The question considered here is at which biaxial strain in the (0001) plane the minimum direct gap of WMoTe4 (P-6m2) reaches 0.820 eV, to within 0.010 eV. It is answered by calculations with WC in Quantum ESPRESSO. Structural relaxation preceded these calculations and was carried out with rev-vdW-DF2. It should be understood that results can be obtained solely at 0, +1.5, +3 and +4.5 %.

The initial run is made at 0 %. It gives 0.931 eV. A value that is too high at the extreme setting used first confines the search to one side. Accordingly, the next run is made at +3 % and gives 0.718 eV. Drawing a straight line through the two most recent results, one expects the target at roughly +1.6 %. At +1.5 %, the nearest setting to this, the value is 0.817 eV. The result is thus close enough to the target, and the search is complete after three runs.